I wanted the biaxial strain in the (0001) plane at which WN (WC type) has a volume per atom of 10.21 Å³, to within 0.04 Å³. To find it, I ran PBEsol in CP2K 2026.2. I have -3, -1.5, 0, +1.5 and +3 % to choose from when setting up runs, and nothing in between.

I began with 0 % and got 10.04 Å³.

The result so far is too low. Since stretching a crystal usually gives it more volume, I moved to +1.5 %, which gives 10.23 Å³. The target of 10.21 Å³ is met within the tolerance, and the search stops.